Which of 13 crystals of space group P1 has a static permittivity of 11.6, to within 0.3? The static permittivity is calculated for one candidate after another with PBEsol in the unnamed plane-wave code. Listed here is minimum direct gap for the candidates, as found in earlier calculations.

| candidate | minimum direct gap (eV) |
|---|---|
| Na2H6SeSO10 | 4.047 |
| Si3GeO8 | 4.997 |
| Ge3Se4O2 | 1.500 |
| ScGaSiGeO7 | 3.874 |
| ScAlCu2SeS3 | 1.605 |
| Si2GeSnO8 | 3.186 |
| Si2GeN4 | 3.723 |
| Li2H6SeSO10 | 4.082 |
| ZnBe2Cd3Te6 | 1.355 |
| Li2ZnGeTe2Se2 | 1.494 |
| ZrHf2Si3N8 | 2.598 |
| Al2Ga4As3P3 | 1.343 |
| Mg4Si2GeSnN8 | 2.853 |

Guiding the choice is a rule from earlier results for crystals of space group P1: as minimum direct gap rises, static permittivity mostly falls. For the first candidate, Ge3Se4O2, the static permittivity comes out at 13.8. Since the result is too high, ScAlCu2SeS3 is chosen next for its larger minimum direct gap of 1.605 eV, and it gives 11.6. Being within the tolerance, this crystal concludes the search.